Matching a target density within crystals that contain selenium

We ask which of 9 crystals that contain selenium has a density of 6.5 g/cm³, within 0.1 g/cm³, and calculate the density one candidate at a time with LDA in VASP 6.6.1.

The table lists the mean atomic mass of each candidate, which is already known.

```
candidate      structure  mean atomic mass (u)
MgWSe4              P2/c                 87.34
Cs2YAsSe           P-6m2                101.72
Cs2Zn2Sb2SeS5         Cm                 73.28
Zn3CdSe3S            R3m                 72.19
ZnPbSeS           P4/mmm                 95.90
MgSe           rock salt                 51.64
Ge2Sn2SeS           P4mm                 82.29
Bi4Sb4Te10SeS         P1                135.50
HfSnSe4            P-3m1                102.18
```

Earlier results for crystals that contain selenium show that those with a higher mean atomic mass mostly have a higher density. This guides the choice of candidates.

The search starts with Zn3CdSe3S and yields 5.4 g/cm³. The result falls short of the target. We therefore pick ZnPbSeS, whose mean atomic mass is higher at 95.90 u, and obtain 7.3 g/cm³. From a linear estimate, the target lies at a mean atomic mass of about 85.92 u. Among the candidates left, MgWSe4 is closest with 87.34 u, giving 6.5 g/cm³. That matches the target of 6.5 g/cm³, and the search stops after three runs.